Goal: find which of 14 crystals that contain tantalum comes to a density of states near the Fermi level of 0.60 states/eV per atom, within 0.05 states/eV per atom. I ran PBE in VASP, one candidate after another.

The table below gives the mean nearest-neighbour distance of each candidate, taken from earlier calculations.

```
candidate  structure  mean nearest-neighbour distance (Å)
TiTaW           P3m1                                 2.71
TiTaPb2O6       Pmm2                                 2.14
TaW           P4/mmm                                 2.71
Hf2TaVSi4       Pmmm                                 2.60
TaV2CN2         P3m1                                 2.11
TaNb2VN4         R3m                                 2.16
TaNbCN           R3m                                 2.20
TiTaAlRu        P4mm                                 2.72
TiTaAg2       P4/mmm                                 2.85
TiTa            R-3m                                 2.94
TaNbCo4        F-43m                                 2.51
Ba2TaMnO6     P4/mmm                                 2.16
Ta2Cu         P4/mmm                                 2.60
Ta3Si5          Pmmm                                 2.56
```

Earlier results for crystals that contain tantalum show that those with a larger mean nearest-neighbour distance mostly have a higher density of states near the Fermi level. I used this to guide the choice.

I began with TaV2CN2 and got 0.53 states/eV per atom. Too low. I moved to TaNb2VN4, whose mean nearest-neighbour distance is larger at 2.16 Å, and got 0.61 states/eV per atom. That matches the target of 0.60 states/eV per atom within the tolerance, so this crystal is the one, found after two runs.